The goal is the strain along [11-20] under uniaxial stress at which BaSrPt2As2 (P-3m1) has a mean nearest-neighbour distance of 2.7612 Å, to within 0.0020 Å. Each run uses PBEsol in VASP 6.6.1. The choice of setting is limited to -3, -2, -1 and 0 %.

Start at 0 %. This gives 2.7649 Å. The value so far is too high. Since stretching a crystal usually moves its atoms apart, the next setting is -2 %. It gives 2.7481 Å. The runs at -2 % and 0 % lie on either side of the target. A run at -1 %, between them, gives 2.7560 Å. Result of the search: no setting fits. 2.7612 Å sits between the values for the neighbours -1 % and 0 %, and both are too far off. The nearer is 0 %, at 2.7649 Å. Joining the two results by a straight line gives about -0.4 %.